# Finding the biaxial strain in the (110) plane for a target density in In2AsP (P-4m2)

We look for the biaxial strain in the (110) plane at which In2AsP (P-4m2) has a density of 4.921 g/cm³. A deviation of up to 0.007 g/cm³ is accepted. The calculations use PBE in GPAW. Calculations are available only at -1, 0, +1 and +2 %.

At 0 %, the first run gives 5.006 g/cm³. At this point the value is too high. The relevant fact is that stretching a crystal usually lowers its density. This points to +2 % as the next setting. The run gives 4.918 g/cm³. That meets the target of 4.921 g/cm³. No further runs are needed. Exactly 4.921 g/cm³ would lie at about +1.93 %. This follows from interpolating between the runs.